This search concerns ZnHgS2 (R3m): which pressure gives a maximum zone-centre phonon frequency without LO shift of 471.3 cm⁻¹, within 2.0 cm⁻¹? Each run is a Stillinger-Weber calculation in LAMMPS. We can only run the calculations at 0, 2, 4 and 6 GPa.

The first run, at 0 GPa, gives 449.6 cm⁻¹. The value from the first run, made at the extreme setting, is too low. With only one direction left, we take 2 GPa next. The result is 461.6 cm⁻¹. Following a straight line through the two latest results, the target should lie near 3.6 GPa. The run at 4 GPa, the nearest setting, gives 472.1 cm⁻¹. The result matches the target within the tolerance, so we stop here.